Which strain along [0001] under uniaxial stress gives BaZrO2 (R3m) the wanted volume per atom

For BaZrO2 (R3m), we vary the strain along [0001] under uniaxial stress and calculate the volume per atom with rev-vdW-DF2 in CP2K until it meets 20.32 Å³, within 0.02 Å³. Our setup supports runs at -3, -2, -1 and 0 % only.

A first run at 0 % returns 20.76 Å³. The current result is too high, and stretching a crystal usually gives it more volume. The next run therefore uses −2 % and yields 20.47 Å³. The last two runs, joined by a straight line, point to roughly −3.0 %. At −3 %, the nearest available setting, the result is 20.33 Å³. The result matches the target of 20.32 Å³ within the tolerance, and the search stops after three runs.